**Screening crystals that contain lead for a wanted formation energy**

For a set of 12 crystals that contain lead, the task is to find one with a formation energy of -0.5609 eV/atom, within 0.1000 eV/atom. Candidates are calculated one by one with PBEsol in Quantum ESPRESSO. Earlier calculations give the following values of volume per atom for the candidates.

| candidate | volume per atom (Å³) |
|---|---|
| Ga4Pb (P4/nbm) | 21.35 |
| Pb4Te2SeS (Pmm2) | 30.13 |
| Ca2TiPbO6 (I4/m) | 12.43 |
| HfCuPbO4 (I4mm) | 13.06 |
| PbZrO3 (P4mm) | 14.41 |
| PtPb4 (P4/nbm) | 26.53 |
| K8TiPbO8 (P1) | 19.48 |
| SnPb2SeS2 (Imm2) | 25.85 |
| TiSiPb2O6 (Fm-3m) | 11.02 |
| Mg5Pb (R32) | 23.30 |
| Ru2Pb2O5 (P4/mmm) | 13.36 |
| BaSn2PbO6 (Pmm2) | 13.92 |

Among crystals that contain lead, a larger volume per atom has mostly come with a higher formation energy in earlier results. The search used this to decide which candidate to try.

Starting with Ca2TiPbO6, the calculated formation energy is -2.4352 eV/atom. The value lies below the target. The next candidate, SnPb2SeS2, has a larger volume per atom of 25.85 Å³ and gives -0.5139 eV/atom. The result matches the target of -0.5609 eV/atom within the tolerance, so this crystal is the one sought.